Among 10 crystals that contain gallium, one with a Debye temperature of 320.5 K, within 9.0 K, was searched for by calculating candidates one by one with LDA in CP2K. Earlier calculations provide the volume per atom for every candidate, as given below.

```
candidate      structure  volume per atom (Å³)
Al2GaInS6             R3                 18.02
GaAl3As4           P-43m                 22.30
AlGaIn2As2P2        Fmm2                 23.49
GaAlSb2           Pmn2_1                 28.07
Al3GaH12            R-3m                 11.23
AlGa2SbP2           P3m1                 22.38
ZnAlGaSiAs4          I-4                 21.56
YGaO3                R3c                 10.96
GaIn2Bi2P          I-4m2                 30.38
AlGaSbAs      I2_12_12_1                 25.03
```

For crystals that contain gallium, earlier results indicate that the Debye temperature is mostly lower where the volume per atom is larger. This served as a guide in the search.

For GaAl3As4, the first candidate, the calculated Debye temperature is 378.5 K. Next, AlGaSbAs was chosen for its larger volume per atom of 25.03 Å³, since the previous value was too high. It yields 316.1 K. Since its value matches the target of 320.5 K within the tolerance, this crystal is the one that was looked for.